Here we search for the pressure at which the change in volume per atom of GeO2 (rutile) equals -4.64 % to within 0.20 %, using PBEsol in Quantum ESPRESSO. We can only run the calculation at 3, 6, 9 and 12 GPa.

At 6 GPa, the first run gives -2.49 %. That is too high, and one run does not tell us which way to go, so we try a second run at 9 GPa. It gives -3.59 %. Drawing a straight line through the last two results puts the target at about 11.9 GPa. We run at 12 GPa, the closest setting available, and get -4.62 %. That is inside the tolerance for a target of -4.64 %, so we stop after three runs.